The task is to tune the strain along [001] under uniaxial stress for GaAs (zinc blende) until its minimum direct gap is 0.452 eV, give or take 0.020 eV. Each run is an SCAN calculation in GPAW 26.7.0. Only 0, +1.5, +3 and +4.5 % can be used as settings.

First run: 0 %. Result: 0.753 eV.

The first run used the setting at one end of the range, and its value came out too high. Only settings on one side remain, so +1.5 % is next. It gives 0.661 eV.

From the last two runs, a linear estimate gives about +4.9 %. The closest setting we can use is +4.5 %. This gives 0.452 eV.

That is close enough to 0.452 eV. We stop here.